**Searching crystals that contain copper for a target formation energy**

Which of these 13 crystals that contain copper reaches a formation energy of −2.3987 eV/atom, to within 0.0700 eV/atom? To find out, we run PBEsol calculations in VASP, one crystal after another.

The table below lists the mean atomic mass of each candidate, which is already known.

```
candidate           mean atomic mass (u)
NiCu (P-3m1)                       61.12
CuAsSe2 (P-4m2)                    74.10
TiCu2AgW (I4mm)                    93.33
K2MnCuF6 (Fm-3m)                   31.07
ZnCu2GeTeSe3 (P1)                  78.70
Sr2CoCuO6 (P4/mmm)                 39.37
Cu2AgIr (Pmm2)                    106.80
CsCu2I3 (Cmcm)                    106.78
ZrCu (R-3m)                        77.39
CuAgHgSiS4 (I-4)                   66.04
MgCdCuO3 (Cm)                      41.38
Tl2CuAgS4 (I-4)                    88.55
InCuO3 (R3m)                       45.27
```

In earlier results for crystals that contain copper, the formation energy was mostly higher where the mean atomic mass was higher. We use that to pick the next candidate. We start with Cu2AgIr, which gives 0.2571 eV/atom. We need to come down, so we try K2MnCuF6, whose mean atomic mass of 31.07 u is lower. The calculation gives −2.3731 eV/atom. This crystal meets the target within the tolerance. The search took two runs in total.